The task is to find the pressure at which W3MoO12 (I4mm) has a lattice parameter a of 7.4183 Å, to within 0.0060 Å. Calculations with PET-MAD-S 1.6, run in UPET, are used for this. For this question, the available settings are 0, 3, 6 and 12 GPa only.

We begin at 0 GPa, which yields 7.4626 Å. The current value is too high, and pressure usually shortens the lattice parameters. Accordingly, 3 GPa is chosen next. It gives 7.4362 Å. A straight line through the last two points puts the target near 5.0 GPa. We run at 6 GPa, the nearest available setting, and obtain 7.4073 Å. Neither 3 GPa nor 6 GPa gives a result within the tolerance, although these neighbouring settings bracket the target of 7.4183 Å. Of the two, 6 GPa is closer, with 7.4073 Å. Interpolating linearly between them gives about 4.9 GPa for the target.